Exercise: the band gap of Ba2ScTaO6 (Amm2) as a function of the strain along [010] under uniaxial stress

Using VASP and r2SCAN, we search for the strain along [010] under uniaxial stress at which Ba2ScTaO6 (Amm2) reaches a band gap of 1.965 eV within 0.007 eV. These values were computed on structures relaxed beforehand with PBE. Calculations are available only at the following settings: -0.5, 0, +0.5 and +1 %.

At 0 %, the first result is 1.913 eV.

Because the result is too low and one run gives no direction, we add a run at +0.5 %, which yields 1.960 eV.

We have reached the target of 1.965 eV within the tolerance, so we stop.